**Target defect formation energy in point defects in crystals that contain platinum**

Goal: find one of 10 point defects in crystals that contain platinum with a defect formation energy of 1.61 eV, within 0.09 eV. Candidates are calculated one by one with MACE-MPA-0+D3(BJ) in MACE 0.3.16. For each candidate, the outward shift of the neighbours is known from earlier calculations. The table shows these values.

| candidate | crystal structure | defect | mean outward shift of neighbours (Å) |
|---|---|---|---|
| TiPtSn | half-Heusler | Ti-on-Pt antisite, cell of 24 atoms | 0.02 |
| Rb2PtI6 | Fm-3m | I-on-Pt antisite, cell of 36 atoms | 0.38 |
| Ti2Pt2SiGe | R3m | Si vacancy, cell of 23 atoms | 0.03 |
| PtO2 | Pnnm | Pt vacancy, cell of 23 atoms | 0.00 |
| TiPtSi | Pnma | Ti vacancy, cell of 23 atoms | −0.03 |
| PtSnS4 | P3m1 | Pt vacancy, cell of 23 atoms | −0.19 |
| Hf2Pt2SeS7 | Cm | S vacancy (site 3 of 7), cell of 23 atoms | 0.24 |
| HfPtS4 | C2/m | Pt vacancy, cell of 35 atoms | 0.11 |
| HfPtSi | half-Heusler | Pt vacancy, cell of 23 atoms | −0.15 |
| YPtBi | half-Heusler | Bi vacancy, cell of 23 atoms | 0.05 |

In earlier results for point defects in crystals that contain platinum, the outward shift of the neighbours and the defect formation energy mostly move in opposite directions. A larger outward shift of the neighbours points to a lower defect formation energy. This guides the search. First candidate: the Pt vacancy in HfPtSi. Result: 2.88 eV. Too high. We pick a candidate with a larger outward shift of the neighbours, the Pt vacancy in HfPtS4 (0.11 Å). The result is 2.80 eV. Above the target, so we move to a larger outward shift of the neighbours. The I-on-Pt antisite in Rb2PtI6 has 0.38 Å and gives 1.61 eV. This is the one that was looked for. The search stops after three runs.